Using PET-OMAD-S in UPET, I compute the Debye temperature of one candidate after another among 14 crystals that contain scandium until one is at 707.55 K to within 20.00 K.

For each candidate I already have the mean atomic mass:

```
candidate     structure  mean atomic mass (u)
ScSi               Cmcm                    37
Sc2AlGa3           R-3m                    54
Sc6Al3GaN10        Amm2                    28
YSc2AlN4            R3m                    33
YScAl2N4           P2/m                    30
Sc3AlGaIn3N8         Cm                    43
Sc4AlInN6          C2/m                    34
Sc2AlGaN4          P2/m                    30
Sc2CuRu          P4/mmm                    64
YSc3P4             R-3m                    43
Y2Sc3AlN6            Cm                    35
Y2ScAlN4           Cmmm                    38
ScAgTeS            Pmm2                    78
Y3ScPt4Sb4        P-43m                   132
```

I go by a trend among crystals that contain scandium: a higher mean atomic mass usually comes with a lower Debye temperature.

Candidate 1 is Sc2AlGa3. Result: 421.70 K.

To bring the value up I chose Sc6Al3GaN10, whose mean atomic mass of 28 u is lower. Its result is 903.00 K.

The last two results point, along a straight line, to a mean atomic mass near 39 u. I ran Y2ScAlN4, whose mean atomic mass is 38 u, and got 675.43 K.

By a straight line through the last two points, the target lies at a mean atomic mass of about 37 u. Of the candidates left, ScSi is closest with 37 u. It gives 570.17 K.

The result for ScSi moved away from the target, against the rule of thumb, so the mean atomic mass is not all that counts. To bring the value up I chose YScAl2N4, whose mean atomic mass of 30 u is lower. Its result is 743.77 K.

That is too high, so next is a crystal with a higher mean atomic mass: Y2Sc3AlN6, at 35 u. It gives 716.79 K.

That matches 707.55 K within tolerance, so I have my crystal.